For WSe2 (P6_3/mmc), the mean nearest-neighbour distance depends on the biaxial strain in the (0001) plane. Runs with GFN1-xTB in tblite 0.8.0 are used to find where it equals 2.5202 Å, within 0.0010 Å. Calculations can be run only at the settings 0, +1.2, +2.4 and +3.6 %.

The first run, at +3.6 %, gives 2.5463 Å. At this stage the value is too high. Because stretching a crystal usually moves its atoms apart, the search moves to +1.2 %. The result is 2.5279 Å. By a linear estimate, the target lies at about +0.2 %. The closest setting we can use is 0 %, which gives 2.5197 Å. This meets the target of 2.5202 Å within the tolerance. The search stops after three runs.